Finding the strain along [010] under uniaxial stress that gives Hf4CoCu (C2/m) a target volume per atom

Aim: find the strain along [010] under uniaxial stress at which Hf4CoCu (C2/m) has a volume per atom of 18.40 Å³, within 0.01 Å³, using MACE-MPA-0 in MACE 0.3.16. Calculations can be done at -1.5, -0.75, 0, +0.75 and +1.5 % and at no other settings.

At -1.5 %, the first run gives 18.16 Å³. The value so far is too low. Since stretching a crystal usually gives it more volume, the next run uses 0 %, which gives 18.28 Å³. A straight line through the last two runs reaches the target at about +1.50 %. The nearest available setting, +1.5 %, gives 18.40 Å³. This meets the target of 18.40 Å³ within tolerance, and no further runs are needed.